A search of point defects in crystals that contain antimony for a given maximum gap near the Fermi level

Among 9 point defects in crystals that contain antimony, one with a maximum gap near the Fermi level of 0.22 eV, within 0.01 eV, is sought. Calculations use PBE+D3(BJ) in the unnamed code, one candidate per run.

The change in volume per atom of each candidate is known from earlier calculations and is listed below.

```
candidate,crystal structure,defect,change in volume (%)
BiSbTeSe2,R3m,"Br-doped, cell of 35 atoms",0.730
ScSbTeSe2,R3m,"As-doped, cell of 35 atoms",-2.001
InSbTe2S,R3m,"P-doped, cell of 35 atoms",-1.810
Bi3SbTe6,P1,"P-doped, cell of 30 atoms",-2.603
Sb4Te3Se3,Pm,"Ge-doped, cell of 40 atoms",-1.032
BiSb3Te4S2,R3m,"N-doped, cell of 30 atoms",-1.891
Sb2Se3,Pnma,"I-doped, cell of 40 atoms",1.815
BiSbTe2Se,Cm,"Mg-doped, cell of 30 atoms",-2.154
Sb2TeSeS,P2/m,"Ge-doped, cell of 40 atoms",-1.605
```

For point defects in crystals that contain antimony, earlier results link a larger change in volume per atom to a larger maximum gap near the Fermi level in most cases. This trend guides which candidate comes next.

First run: I-doped Sb2Se3, giving 0.76 eV. The result is above target. Next is P-doped Bi3SbTe6, with a smaller change in volume per atom of −2.603 %, giving 0.22 eV. This is close enough to 0.22 eV. The crystal sought has been found after two runs.